Controlling the minimum direct gap of Rb2CuSbCl6 (P-3m1) by pressure

Calculations with revPBE in GPAW 26.7.0 serve to find the pressure that brings the minimum direct gap of Rb2CuSbCl6 (P-3m1) to 1.71 eV, to within 0.01 eV. All structures were first relaxed with PBEsol and then used for these calculations. Calculations are available only at 0, 1.5, 3, 4.5 and 6 GPa, so the answer must be chosen from these settings.

The search begins at 0 GPa with a value of 1.89 eV. The opening run, at the outermost setting, returned a value that is too high. The remaining candidates all lie on one side of it, so 1.5 GPa follows, with a result of 1.81 eV. From a linear estimate based on the last two runs, the target should lie near 3.4 GPa. The run at 3 GPa, the nearest available setting, gives 1.77 eV. As the previous step helped but did not suffice, the setting is moved on to 6 GPa. The result is 1.71 eV. The result is within the tolerance, which ends the search after four runs.